Reaching a target uniaxial stress for MgGeN2 (P3m1) by varying the strain along [0001] under uniaxial stress

This section asks which strain along [0001] under uniaxial stress gives MgGeN2 (P3m1) a uniaxial stress of −2.0 GPa, within 0.4 GPa. Each run is a PBE+D3 calculation in VASP 6.6.1. The choice is restricted to the settings -1.6, -0.8, +0.8 and +1.6 %, since runs are possible at these values only.

The search begins at +0.8 %, with a result of 2.1 GPa. So far the value is too high. Since more stretching needs more tensile stress, the next run moves to the side that this points to, with −0.8 %, and gives −2.1 GPa.

This meets the tolerance, and the search ends here, having taken two runs in total. An interpolation between the runs places the exact value of −2.0 GPa at roughly −0.762 %.